Calculations with PBEsol in the unnamed plane-wave code were used to find the thickness of a film with (110) faces at which the density of states near the Fermi level of MgNi2Sn (Heusler) came to 0.553 states/eV per atom, to within 0.001 states/eV per atom. Runs were available for 6.5, 8.6, 10.8 and 12.9 Å, and only for these.

A first run was made at 6.5 Å. It gave 0.601 states/eV per atom.

The value from the first run was too high. That run had used an extreme setting, so all remaining settings lay on one side of it, and 10.8 Å came next, giving 0.553 states/eV per atom.

This lay close enough to 0.553 states/eV per atom, and the search was ended after two runs.